Finding a crystal with the right maximum zone-centre phonon frequency without LO shift among crystals of space group Cm that contain phosphorus

We have 12 crystals of space group Cm that contain phosphorus and want the one whose maximum zone-centre phonon frequency without LO shift is 374.5 cm⁻¹, within 20.0 cm⁻¹. Each candidate gets its own r2SCAN calculation in the unnamed code, one after another. We already know the mean atomic mass of all the candidates:

| candidate | mean atomic mass (u) |
|---|---|
| Al6SbAs3P2 | 48 |
| In4SbAsP2 | 90 |
| Ga4SbP3 | 62 |
| Al4SbAsP2 | 46 |
| In6SbAsP4 | 84 |
| B4SbAsP2 | 38 |
| AlGa3As2P2 | 56 |
| Ga4SbAsP2 | 67 |
| AlGaInP3 | 51 |
| Ga3BP3N | 41 |
| AlInBP3 | 41 |
| AlIn2As2P | 73 |

What guides the choice is a trend in earlier results for crystals of space group Cm that contain phosphorus: where the mean atomic mass is higher, the maximum zone-centre phonon frequency without LO shift is mostly lower.

Beginning with AlGa3As2P2, we get a maximum zone-centre phonon frequency without LO shift of 432.4 cm⁻¹.

The result is too high, so a crystal with a higher mean atomic mass comes next: Ga4SbP3, with a mean atomic mass of 62 u. It gives 376.0 cm⁻¹.

So the search stops here, since this crystal is the one we were after, found after two runs.